# Screening films that contain calcium for a prescribed ionisation energy

This search goes through 10 films that contain calcium to find an ionisation energy of 5.43 eV within 0.10 eV. The calculations use HSE06@PBE in GPAW, one candidate at a time. Before these calculations, the structures were relaxed with PBE. We list the band gap of the candidates in the table below. The values are taken from earlier calculations.

```
candidate,crystal structure,film,band gap (eV)
Ca3Se2S(11-20),P-6m2,4.1 Å,3.509
CaO(001),rock salt,9.7 Å,4.272
CaBe2CS(11-20),P3m1,6.9 Å,2.677
CaMgGe(110),half-Heusler,4.8 Å,0.938
Ca2BrF3(111),–,"13 Å, Br at the surface",5.410
CaMgS2(001),–,"10 Å, Ca at the surface",3.901
CaMgH4(100),P2_1/m,11.5 Å,3.764
Ca2Zn2SeS3(11-20),P3m1,8.3 Å,3.316
CaH2(100),Pnma,8.9 Å,4.348
Ca4ZnO5(110),I4/m,21.1 Å,3.693
```

Earlier results for films that contain calcium show that those with a larger band gap mostly have a higher ionisation energy. This guides the choice among the candidates.

The first candidate is CaBe2CS(11-20), with an ionisation energy of 3.99 eV.

The result is below the target. A larger band gap is chosen next: CaMgH4(100), with 3.764 eV, which gives 6.48 eV.

A linear estimate gives a band gap of about 3.306 eV. Among the remaining candidates, Ca2Zn2SeS3(11-20) comes closest at 3.316 eV. It gives 5.87 eV.

The search ended without a match after three runs. Based on the results so far and the search rule, the sought crystal should have a band gap between 2.677 eV and 3.316 eV. None of the untried candidates falls in this range. The closest result was that of Ca2Zn2SeS3(11-20), with 5.87 eV.